**Maximum zone-centre phonon frequency without LO shift among crystals of four elements**

Which of 11 crystals of four elements has a maximum zone-centre phonon frequency without LO shift of 191.4 cm⁻¹, within 20.0 cm⁻¹? Candidates are calculated one after another with PBEsol in the unnamed plane-wave code.

Earlier calculations give the bulk modulus of each candidate, as listed below.

```
candidate              bulk modulus (GPa)
Sc2Al2InN5 (C2/m)                     209
Cu2GeSe2S (Imm2)                       75
NbRuMoC (P-6m2)                       277
ZnCd5Te4Se2 (P3m1)                     45
Ca3Ag3As2P (P-6)                       73
Ba2Mn2As2O (P6_3/mmc)                  55
Ag5S4NCl2 (Amm2)                       63
Ba2NbInO6 (P4/mmm)                    148
TiAlNiRh (P4mm)                       188
BaNaTa2O6 (P4/mmm)                    200
Al4CdAs4Te (R3m)                       64
```

For crystals of four elements, earlier results show that the maximum zone-centre phonon frequency without LO shift is mostly higher where the bulk modulus is higher. This rule guides which candidate comes next.

The search opens with NbRuMoC, whose maximum zone-centre phonon frequency without LO shift comes out as 670.2 cm⁻¹.

With the result too high, Cu2GeSe2S is chosen for its lower bulk modulus of 75 GPa. It returns 294.6 cm⁻¹.

Too high a value calls for a lower bulk modulus. The candidate Ba2Mn2As2O, with 55 GPa, is calculated next and gives 394.0 cm⁻¹.

With Ba2Mn2As2O, the result moves the wrong way, which shows that bulk modulus alone does not decide the outcome. Since the result exceeds the target, ZnCd5Te4Se2 follows, its bulk modulus being lower at 45 GPa. The result is 188.8 cm⁻¹.

That value meets the target of 191.4 cm⁻¹, so this crystal is the one looked for.